I want the share of Se replaced by S at which CdPbTeSe (R3m) has a volume per atom of 28.7 Å³, to within 0.1 Å³. To find it, I run PBE calculations in VASP. For the calculations, I am limited to 0, 33.3, 66.7 and 100 %.

At 66.7 % I obtain 28.2 Å³. This is too low, and one run does not tell me which way to go, so I try 0 %. It gives 29.3 Å³. A straight line through the last two runs reaches the target at about 36 %. The nearest available setting is 33.3 %, which gives 28.7 Å³. This is within the tolerance, so the search ends here after three runs.